The task is to find, among 9 crystals that contain tantalum, a crystal with a maximum zone-centre phonon frequency without LO shift of 171 cm⁻¹, within 20 cm⁻¹. Each candidate is calculated in turn with SevenNet-0 in SevenNet.

The table below lists the mean nearest-neighbour distance for every candidate, taken from earlier calculations.

\begin{tabular}{lr}
\hline
candidate & mean nearest-neighbour distance (Å) \\
\hline
Ta2VRu3Si3 (Amm2) & 2.50 \\
TaW2Mo2 (I4/mmm) & 2.72 \\
TaNb3Se8 (P2/m) & 2.58 \\
Ta2NbC3 (Amm2) & 2.27 \\
Sr2TaSbO6 (I4/m) & 2.16 \\
TaW3Mo3 (Cm) & 2.64 \\
Ta5MoC6 (C2/m) & 2.21 \\
TiTaCN (P-6m2) & 2.20 \\
TaNb (Cmme) & 2.82 \\
\hline
\end{tabular}

We let earlier results for crystals that contain tantalum guide the choice. In those, the ones with a larger mean nearest-neighbour distance mostly have a lower maximum zone-centre phonon frequency without LO shift.

The first candidate is Sr2TaSbO6, with a maximum zone-centre phonon frequency without LO shift of 719 cm⁻¹.

With the result above the target, the next choice is TaW2Mo2, which has a larger mean nearest-neighbour distance of 2.72 Å. Its result is 185 cm⁻¹.

That meets the target of 171 cm⁻¹, and this crystal is the one we were after.